# Finding the thickness of a film with (110) faces that gives InAgSe2 (I-42d) a wanted band gap

We want the band gap of InAgSe2 (I-42d) to be 1.45 eV, within 0.03 eV, and vary the thickness of a film with (110) faces to get there. The calculations use r2SCAN in the unnamed code. The calculations are limited to 6.6, 8.8, 10.9 and 13.1 Å, and no other settings are possible.

A first calculation at 10.9 Å gives 1.33 eV. Too low. One run alone does not tell which way to move, so a second run follows at 13.1 Å, giving 1.17 eV. That moved away from the target. Going the other way, to 8.8 Å, gives 1.44 eV. This meets the target: at 8.8 Å the value is 1.44 eV. The search took three runs.